## A target Young's modulus among crystals that contain gallium

One at a time, 11 crystals that contain gallium are calculated with PET-OMAD-S in UPET 0.3.1 until one has a Young's modulus of 242.08 GPa, within 7.00 GPa. The mean nearest-neighbour distance of every candidate is already known from earlier calculations. The values are these.

```json
[
  {"candidate": "Mg2GaIn3O8 (R-3m)", "mean nearest-neighbour distance (Å)": 2.046},
  {"candidate": "Ga3As2P (I-4m2)", "mean nearest-neighbour distance (Å)": 2.408},
  {"candidate": "Ga2Tl2Te3Se (Cmmm)", "mean nearest-neighbour distance (Å)": 2.759},
  {"candidate": "Sc2GaInN4 (R-3m)", "mean nearest-neighbour distance (Å)": 2.212},
  {"candidate": "GaAg2BSe3S (P1)", "mean nearest-neighbour distance (Å)": 2.170},
  {"candidate": "GaHO2 (Pmn2_1)", "mean nearest-neighbour distance (Å)": 1.380},
  {"candidate": "AlGa3P3N (R3m)", "mean nearest-neighbour distance (Å)": 2.132},
  {"candidate": "Ga3In3Sb5N (Cm)", "mean nearest-neighbour distance (Å)": 2.464},
  {"candidate": "Al3GaO6 (Cm)", "mean nearest-neighbour distance (Å)": 1.803},
  {"candidate": "GaInS2 (P4/mmm)", "mean nearest-neighbour distance (Å)": 2.705},
  {"candidate": "Ga3BiP2 (I-4m2)", "mean nearest-neighbour distance (Å)": 2.435}
]
```

For crystals that contain gallium, earlier results link a larger mean nearest-neighbour distance with a lower Young's modulus in most cases. That trend steers the choice of candidate.

Starting with Mg2GaIn3O8, the result is 151.25 GPa. Below the target, so the search moves to a smaller mean nearest-neighbour distance. Al3GaO6, with 1.803 Å, gives 240.91 GPa. The crystal matches the target of 242.08 GPa, so no further crystals need checking.